# Which of the crystals that contain gallium has the wanted minimum direct gap

Among 12 crystals that contain gallium, one with a minimum direct gap of 4.99 eV is sought, within 0.10 eV. The minimum direct gap comes from r2SCAN0 runs in VASP, one candidate after the other. Before these calculations, each structure was relaxed with r2SCAN.

Known mean atomic mass of the candidates:

| candidate | structure | mean atomic mass (u) |
|---|---|---|
| GaIn4N5 | I-4 | 59.9 |
| GaIn4As5 | I-4 | 90.4 |
| Al2GaInSb4 | P-4m2 | 90.7 |
| GaBPN | Pmc2_1 | 31.4 |
| ScAlGa2N4 | Pm | 33.4 |
| AgGaS2 | I-42d | 60.4 |
| Ga5InP6 | P3m1 | 54.1 |
| Al3GaO6 | R-3 | 24.7 |
| Ga4SbAs2P | P-42m | 72.7 |
| GaIn2N3 | P3m1 | 56.9 |
| Ga5InN6 | P3m1 | 45.6 |
| AlGa2Sb3 | I-4m2 | 88.6 |

Earlier results for crystals that contain gallium show that those with a higher mean atomic mass mostly have a smaller minimum direct gap. This guides the choice of candidate.

The search starts with AlGa2Sb3, which gives 1.76 eV.

The last result is too low. A lower mean atomic mass points to Ga5InN6 (45.6 u), which gives 2.80 eV.

Too low. Next comes Al3GaO6, with a lower mean atomic mass of 24.7 u. Result: 8.16 eV.

By a straight line through the two latest results, the target lies near a mean atomic mass of 37.1 u. ScAlGa2N4, at 33.4 u, is nearest and gives 5.02 eV.

That matches 4.99 eV within the tolerance. The search stops after four runs.